## Search over share of In replaced by Al for a target lattice parameter c in GaIn3TeSe3 (Cm)

We asked at which share of In replaced by Al the lattice parameter c of GaIn3TeSe3 (Cm) reaches 6.61 Å, to within 0.02 Å, and answered this with PBE+D3(BJ) calculations in VASP. Runs could be performed only at 0, 33.3, 66.7 and 100 %.

A first run at 33.3 % gives 6.86 Å. This is too high, and a single run does not show in which direction to move, so a second run was made at 100 %. It gives 6.61 Å. That result lies within the tolerance, so the search stops after two runs.